We have 12 crystals that contain boron and want one whose density is 11.84 g/cm³, give or take 0.50 g/cm³. The density is calculated with r2SCAN in the unnamed code, one candidate at a time. Each candidate's mean atomic mass is known in advance, and the list is below.

```json
[
  {"candidate": "HfB", "structure": "Cmcm", "mean atomic mass (u)": 95},
  {"candidate": "Al2GaB5N8", "structure": "Pm", "mean atomic mass (u)": 18},
  {"candidate": "Ta8B3C", "structure": "P422", "mean atomic mass (u)": 124},
  {"candidate": "Cu2B2SeS3", "structure": "C2", "mean atomic mass (u)": 40},
  {"candidate": "AlB3AsN3", "structure": "P3m1", "mean atomic mass (u)": 22},
  {"candidate": "LuRuB4", "structure": "Pbam", "mean atomic mass (u)": 53},
  {"candidate": "AlIn3B2Sb6", "structure": "C222", "mean atomic mass (u)": 94},
  {"candidate": "CaNiBN", "structure": "P4/nmm", "mean atomic mass (u)": 31},
  {"candidate": "W2SiB", "structure": "P-6m2", "mean atomic mass (u)": 102},
  {"candidate": "Sc3BN4", "structure": "I4/mmm", "mean atomic mass (u)": 25},
  {"candidate": "Ta4BC", "structure": "P4/mcc", "mean atomic mass (u)": 124},
  {"candidate": "Al3InBAs5", "structure": "R3m", "mean atomic mass (u)": 58}
]
```

For crystals that contain boron, past results suggest that a higher density usually comes with a higher mean atomic mass. We pick candidates with that in mind.

We began with Cu2B2SeS3, whose density comes out at 4.57 g/cm³.

Since we fell short, the next candidate is HfB, whose mean atomic mass is higher at 95 u. It comes out at 12.18 g/cm³.

With that, we have found the crystal we wanted, and no further candidates need checking.